Take 13 crystals that contain tellurium. We look for a Debye temperature of 215.8 K, with a tolerance of 7.0 K. We calculate one crystal after another with PET-MAD-S 1.6 in UPET. The mean atomic mass is available for all candidates. Here are the values:

```
candidate               mean atomic mass (u)
Cs2TiAg2Te4 (P4_2/mcm)                 115.5
Ge3TeS2 (P-3m1)                         68.3
CdPb3Te2Se2 (R3m)                      143.4
Ge4TeSe3 (R3m)                          81.9
Pd4Bi4Te3Se (R3)                       143.6
Hg10TeSe8S (Cm)                        139.9
Ga2GeTe (I-42d)                         84.9
CdTe (wurtzite)                        120.0
CaAlInTe2S2 (C2)                        71.6
Ca3TeC (Pm-3m)                          52.0
Zn3Te2Se (P3m1)                         88.4
TiRe3Te4S4 (R3m)                       103.8
Hg2TeS (P3m1)                          140.2
```

Earlier results for crystals that contain tellurium show a trend. Those with a higher mean atomic mass mostly have a lower Debye temperature. We use this to guide the choice.

The search begins with Cs2TiAg2Te4. Its Debye temperature is 140.0 K. The value is below the target. Next comes a crystal with a lower mean atomic mass: Ga2GeTe, at 84.9 u. Its result is 261.4 K. A linear estimate from the last two points says the mean atomic mass should be about 96.4 u. The closest remaining candidate is TiRe3Te4S4, with 103.8 u. Its result is 215.9 K. That is close enough to the target. This crystal is the one, and it took three runs to find.